We want the biaxial strain in the (110) plane at which the volume per atom of PbS (rock salt) reaches 26.64 Å³, within 0.02 Å³, and we find it with PET-MAD-S 1.6 calculations in UPET. The settings we can actually compute are -0.5, 0, +0.5 and +1 %, and that is the full list.

The first run, at 0 %, gives 26.78 Å³.

Right now we are too high. Here the physics helps: stretching a crystal usually gives it more volume. That points us to -0.5 %, which gives 26.63 Å³.

That is within the tolerance, so we stop here after two runs.